## Finding the share of Au replaced by Ag that gives Au (fcc) a chosen Debye temperature

At which share of Au replaced by Ag does the Debye temperature of Au (fcc) come to 130 K, within 6 K? This is answered with PET-OMAD-S in UPET. Runs are available only at 0, 25, 50, 75 and 100 %.

Starting at 100 %, the value is 254 K. Too high a result at the end of the range leaves only one direction open. The first run gave such a result. The next run therefore uses 75 %. It yields 235 K. The result moved the right way, not far enough. The search goes on to 50 %, which gives 208 K. The target is not yet reached, though the step went the right way. The next run at 0 % gives 126 K. The result is close enough to the target. The search took four runs.